Finding a wanted Young's modulus among crystals that contain sulfur

The aim is to find which of 10 crystals that contain sulfur has a Young's modulus of 49.34 GPa, within 2.00 GPa. The Young's modulus is calculated with SevenNet-l3i5+D3(BJ) in SevenNet, one candidate at a time.

The table below lists the volume per atom of each candidate, taken from earlier calculations.

```json
[
  {"candidate": "Hf3TiS8", "structure": "P2/m", "volume per atom (Å³)": 20.804},
  {"candidate": "ZrHf2S6", "structure": "C2/m", "volume per atom (Å³)": 21.793},
  {"candidate": "AlGa2In3Se4S2", "structure": "Cm", "volume per atom (Å³)": 25.975},
  {"candidate": "Bi4SeS5", "structure": "Pm", "volume per atom (Å³)": 25.628},
  {"candidate": "BiSb3Te4SeS", "structure": "Cm", "volume per atom (Å³)": 29.546},
  {"candidate": "Zn3Bi2S2Cl8", "structure": "C2/m", "volume per atom (Å³)": 23.892},
  {"candidate": "WMoSe2S2", "structure": "P-6m2", "volume per atom (Å³)": 18.530},
  {"candidate": "MgS", "structure": "P6_3mc", "volume per atom (Å³)": 22.319},
  {"candidate": "Al6Cd4SO12", "structure": "I-43m", "volume per atom (Å³)": 15.262},
  {"candidate": "Zn7HgSe2S6", "structure": "Cm", "volume per atom (Å³)": 21.070}
]
```

For crystals that contain sulfur, earlier results show a general trend: where the volume per atom is larger, the Young's modulus is mostly lower. This trend guides the choice.

1. The calculation for Al6Cd4SO12, the first candidate, gives 86.52 GPa.
2. The value exceeds the target. The next choice is Zn3Bi2S2Cl8, which has a larger volume per atom of 23.892 Å³, and the calculation gives 34.96 GPa.
3. From the last two results, a linear estimate puts the target at a volume per atom of about 21.485 Å³. The best match among the remaining candidates is ZrHf2S6, with 21.793 Å³. It gives 69.27 GPa.
4. A linear estimate from the last two results suggests a volume per atom of roughly 23.012 Å³. The closest remaining candidate is MgS (22.319 Å³), which yields 50.45 GPa.

Since this result is within the tolerance of the target value, the search among the candidates is complete.